This search looked for the biaxial strain in its plane that brought the ionisation energy of WMoSe4 (single layer) to 5.227 eV, with a tolerance of 0.008 eV, using PBE+SOC in GPAW. The crystal structures had been relaxed with r2SCAN before these calculations. The workflow allowed runs at 0, +1, +2 and +3 % and at no other settings.

A first calculation was made at 0 %. The result was 5.080 eV. A value that was too low came from the first run, which had used the setting at the end of the range. The search therefore continued with +2 % on the only side left, and this run gave 5.181 eV. A linear estimate from the last two runs put the target at about +2.9 %, so the next run was made at the nearest available setting, +3 %. It gave 5.231 eV. The tolerance was met at this point, and the search ended.